The aim is to find, among 11 crystals of space group P-6m2, one with a static permittivity of 13.0, give or take 0.6. Candidates are calculated one by one with PBEsol in the unnamed code.

From previous calculations, the minimum direct gap of every candidate is known. The table lists them.

| candidate | minimum direct gap (eV) |
|---|---|
| Sc2AlGaO6 | 3.37 |
| Mg4Se3S | 2.17 |
| WN2 | 1.41 |
| Sc5AlN6 | 1.39 |
| KSrCO3F | 4.19 |
| LuGaIn2O6 | 1.49 |
| Sc5GaN6 | 1.54 |
| LaScO3 | 1.93 |
| ScGaIn2O6 | 2.00 |
| AlGaIn2O6 | 2.12 |
| LaLuO3 | 2.02 |

Previous results for crystals of space group P-6m2 point to a simple pattern. Where the minimum direct gap is larger, the static permittivity is mostly lower, and the search follows that. We start with LaScO3. Its static permittivity comes out at 16.9. Too high, so the next pick has a larger minimum direct gap. That is Mg4Se3S, at 2.17 eV, and it comes out at 14.1. The result is above the target. Moving to a larger minimum direct gap, we try Sc2AlGaO6 (3.37 eV), which gives 21.9. The value for Sc2AlGaO6 drifted away from the target despite its minimum direct gap. So minimum direct gap is not all that matters, and the search carries on. To lower the result, a candidate with a larger minimum direct gap is needed, and KSrCO3F (4.19 eV) is calculated next, giving 13.3. That is a match, which ends the search after four runs.